Setting strain along [11-20] under uniaxial stress to reach a chosen minimum direct gap in RbAlSiO4 (P6_3)

The minimum direct gap of RbAlSiO4 (P6_3) is to be brought to 8.396 eV, within 0.010 eV, by adjusting the strain along [11-20] under uniaxial stress. All runs use GLLB-SC in GPAW. The structures used here are those obtained from an earlier relaxation with PBE. Results can be obtained at -3, -1.5, 0, +1.5 and +3 %. Intermediate or additional settings are not available.

The run at 0 % returns 8.542 eV.
Being too high, the result calls for a second run to establish the direction. At +1.5 %, the value is 8.479 eV.
A linear estimate from the last two results places the target near +3.5 %. At +3 %, the closest setting available, the value is 8.399 eV.
The value is sufficiently close to the target of 8.396 eV, and the search is complete after three runs.